The task is to find, among 9 films that contain hafnium, a crystal with an ionisation energy of 7.36 eV. The tolerance is 0.09 eV. The calculations use PBEsol in Quantum ESPRESSO, one candidate at a time.

Earlier calculations give the mean nearest-neighbour distance of each candidate. The table lists them.

```
candidate       crystal structure                   film  mean nearest-neighbour distance (Å)
Hf2Ti2SO7(100)                  –  8 Å, S at the surface                               1.9353
ZrHfO4(100)                  Pmmn                  5.4 Å                               2.0675
HfMoO5(100)                Pmn2_1                  3.8 Å                               1.8530
MgHf2O5(001)                 Cmcm                 10.4 Å                               1.9600
HfSnO4(010)                P2_1/m                  5.2 Å                               2.0190
HfTiO4(100)                Pmn2_1                  7.8 Å                               1.8456
Zr2HfS6(0001)               P-3m1                  8.7 Å                               2.5419
HfSnS4(010)                    Pc                 12.6 Å                               2.4914
Li2HfO3(010)                 C2/c                 13.4 Å                               1.9903
```

Among films that contain hafnium, a larger mean nearest-neighbour distance mostly goes with a lower ionisation energy. Earlier results show this. We use it to choose the next candidate. The first crystal tried is HfMoO5(100). The result is 6.79 eV. The value lies below the target. So the next candidate should have a smaller mean nearest-neighbour distance. We take HfTiO4(100), whose mean nearest-neighbour distance is 1.8456 Å. The result is 7.40 eV. This crystal meets the target within the tolerance. No further candidates are needed.